We look for a crystal among 13 crystals of space group R-3m whose Fermi velocity is 4.01 ×10⁵ m/s, to within 0.30 ×10⁵ m/s. Each candidate is calculated in turn, using PBEsol in GPAW.

The mean nearest-neighbour distance of each candidate is known from earlier calculations. The values are listed below.

| candidate | mean nearest-neighbour distance (Å) |
|---|---|
| Hf2C | 2.257 |
| Ag2Sb | 2.863 |
| HfTa | 3.033 |
| LiMg | 3.084 |
| Ga2TeSe | 2.780 |
| Mo2SiC | 2.245 |
| HfTaSi2 | 2.583 |
| TiNbGe2 | 2.568 |
| ZnAl | 2.727 |
| CuSbSe2 | 2.683 |
| NbRu | 2.751 |
| AgPd | 2.794 |
| Hf2PC | 2.397 |

The choice of candidates follows a trend seen in earlier results for crystals of space group R-3m. In these, a larger mean nearest-neighbour distance usually comes with a higher Fermi velocity.

The first candidate is ZnAl. Its Fermi velocity comes out as 14.24 ×10⁵ m/s. This is too high. A crystal with a smaller mean nearest-neighbour distance is next: Mo2SiC, with 2.245 Å. It gives 4.02 ×10⁵ m/s. The tolerance is met by this crystal. The search took two runs in total.